### Search among films that contain antimony for a given surface energy

Goal: among 12 films that contain antimony, find one with a surface energy of 0.62 J/m² within 0.03 J/m². The surface energy is computed with LDA in SIESTA 5.4.2 for one candidate after another. From earlier calculations I already have the mean nearest-neighbour distance of every candidate. They are listed here.

```
candidate,crystal structure,film,mean nearest-neighbour distance (Å)
ZnSnSb2(11-20),R3m,6.7 Å,2.686
K5Ba2Sb3(100),I4/mmm,11.6 Å,3.408
NiSb(10-10),NiAs type,13.7 Å,2.518
VGe2Sb(11-20),R3m,5.5 Å,2.502
Li2RuSb2(010),Cmcm,14.0 Å,2.710
TiGaSb(100),Fdd2,5.3 Å,2.588
NiSb2(001),Pnnm,11.7 Å,2.459
ZnSiSb2(11-20),P3m1,8.6 Å,2.555
GaInBiSb(11-20),R3m,4.5 Å,2.686
CoSb2(001),P2_1/c,5.8 Å,2.432
GeSb2Te4(10-11),R-3m,3.7 Å,2.892
MnPtSb(110),half-Heusler,11.0 Å,2.589
```

Earlier results for films that contain antimony show that those with a larger mean nearest-neighbour distance mostly have a lower surface energy. This relation guides the choice among the candidates. The first candidate is MnPtSb(110), with a surface energy of 1.44 J/m². That is too high, so the next candidate should have a larger mean nearest-neighbour distance. I chose GeSb2Te4(10-11), whose mean nearest-neighbour distance is 2.892 Å. It gives 0.57 J/m². Below the target, so next comes Li2RuSb2(010), whose mean nearest-neighbour distance is smaller at 2.710 Å. It gives 0.25 J/m². Contrary to the rule, Li2RuSb2(010) ends up further from the target. Mean nearest-neighbour distance does not decide everything, and the search goes on. Since the result is below the target, I picked a crystal with a smaller mean nearest-neighbour distance: ZnSnSb2(11-20), at 2.686 Å. It gives 0.62 J/m². The result meets the target value 0.62 J/m², so this is the crystal I was looking for.